Determination of the strain along [001] under uniaxial stress at which ZnCd3S4 (Cm) attains a target band gap

The aim was to find the strain along [001] under uniaxial stress for which the band gap of ZnCd3S4 (Cm) equals 1.113 eV to within 0.004 eV. To this end, PBEsol calculations were run with GPAW. For this search, computations are limited to the settings 0, +1, +2 and +3 %.

A first calculation was made at 0 %, yielding 1.194 eV. A value above the target was obtained in the first run, which used a setting at one end of the range. The search is therefore continued on the one remaining side, with +1 %. The result is 1.169 eV. A straight line through the last two runs reaches the target at about +3.2 %. The nearest available setting, +3 %, was used next and gave 1.111 eV. The target of 1.113 eV is thus met within the tolerance, and the search is ended after three runs.